Problem: at which strain along [110] under uniaxial stress does the band gap of Sr2HfTiO6 (P4/mmm) reach 2.84 eV, within 0.01 eV? We answer this with calculations using SCAN in VASP. Before these calculations, all structures had been relaxed with PBEsol. Only the settings 0, +0.5, +1 and +1.5 % are available for the calculations.

We begin at 0 %. The result is 2.90 eV.

The first setting lies at the end of the range. Its value is too high. So the search continues on the one side that is left, with +1 %. This gives 2.84 eV. The tolerance is met. The search took two runs.